Runs with TASK in VASP search for the shear strain between [001] and [110] that brings the minimum direct gap of WO3 (ReO3 type) to 2.392 eV, within 0.010 eV. The crystal structures were relaxed beforehand with HSE06. The available settings are 0, +2.25, +4.5 and +6.75 %, and nothing in between can be run.

Run one: 0 %, giving 2.448 eV.

Already at an end of the range, the first run gave a value that is too high. That leaves settings on one side only. Next is +2.25 %, which gives 2.389 eV. That is within the tolerance of the target, so the search ends.